Among 11 crystals of three elements, we look for one whose minimum direct gap comes to 0.583 eV, with a tolerance of 0.100 eV. We compute the minimum direct gap candidate by candidate, using HSE06 in VASP 6.6.1. For the geometry, we rely on a prior relaxation with PBEsol. Each candidate comes with a known mean atomic mass, listed in the table below.

```
candidate	mean atomic mass (u)
Pb3Te2Se (P3m1)	159
HfGeO4 (P2_12_12)	53
MgZnSe2 (R-3m)	62
Hf4TeSe7 (Cm)	116
Cd2SeS (P6_3mc)	84
AlGa5As6 (P3m1)	69
YAl5N6 (P2/m)	26
LuVO4 (I4_1/a)	48
Mg2TiO4 (spinel)	23
Hf3GeO8 (P-4m2)	61
YInN2 (R-3m)	58
```

To choose the next candidate, I rely on earlier results for crystals of three elements: those with a higher mean atomic mass mostly have a smaller minimum direct gap.

1. The first candidate is Hf3GeO8, and its minimum direct gap is 2.628 eV.
2. With the result above the target, we turn to a higher mean atomic mass. The candidate Hf4TeSe7 has a mean atomic mass of 116 u and gives 0.618 eV.

This matches 0.583 eV within the tolerance, so the search ends here after two runs.